Aim: among 10 crystals of space group P6_3mc, find one with a volume per atom of 8.47 Å³ (tolerance 0.70 Å³). Each candidate is calculated in turn with LDA, using VASP 6.6.1.

Each candidate's mean atomic mass, known beforehand, is listed below.

| candidate | mean atomic mass (u) |
|---|---|
| ScAl3N4 | 23 |
| C | 12 |
| SiC | 20 |
| PbS | 120 |
| ZnS | 49 |
| GaN | 42 |
| AlN | 20 |
| NaFeN | 31 |
| CdSe | 96 |
| BN | 12 |

For crystals of space group P6_3mc, a higher mean atomic mass has mostly gone with a larger volume per atom in earlier results. This guides the choice here.

First candidate: CdSe, volume per atom 27.32 Å³.

The value is too high, so the next pick has a lower mean atomic mass. C, with 12 u, gives 8.69 Å³.

Match found: this is the crystal that was looked for. Search closed.